### Adjusting the biaxial strain in the (100) plane to set the density of AlGaB2N4 (Cm)

The target is a density of 4.37 g/cm³ for AlGaB2N4 (Cm), with a tolerance of 0.01 g/cm³. We vary the biaxial strain in the (100) plane and calculate each setting with MACE-MPA-0 in MACE. Keep in mind that calculations can be run only at -3, -2, -1 and 0 %, so the answer has to be one of these settings.

Our starting point is 0 %, which gives 4.31 g/cm³.

The result so far is too low, and stretching a crystal usually lowers its density. On that basis the search continues with −1 %, which returns 4.37 g/cm³. That is close enough to the target of 4.37 g/cm³, and the search stops after two runs.